**Finding the biaxial strain in the (001) plane that gives Nb2AsP (Imm2) a chosen density**

The aim is to find the biaxial strain in the (001) plane at which Nb2AsP (Imm2) has a density of 7.24 g/cm³, within 0.01 g/cm³. The runs use PBE in VASP 6.6.1. Calculations are available only at -2.25, -1.5, -0.75 and 0 %.

The search starts at -2.25 %. This gives 7.29 g/cm³. The last result was too high. In general, stretching a crystal usually lowers its density. This led to -0.75 % as the next setting, with a result of 7.19 g/cm³.

A straight line through the last two runs reaches the target at about -1.50 %. The nearest available setting is -1.5 %. It gives 7.24 g/cm³. This is close enough to the target. The search took three runs in all.